### Minimum direct gap of AlN (wurtzite) as a function of biaxial strain in the (0001) plane

Calculations with SIESTA at the PBE level are used to find the biaxial strain in the (0001) plane at which AlN (wurtzite) has a minimum direct gap of 3.94 eV ± 0.04 eV. The permitted settings are -2, -1, 0, +1 and +2 %. No other values can be requested.

Starting value: 4.13 eV at 0 %. Above target, direction unknown. Next run at +2 %: 3.71 eV. A linear estimate based on the last two runs gives +0.9 %. The closest available setting is +1 %. It yields 3.92 eV. This is within the tolerance, and the search ends.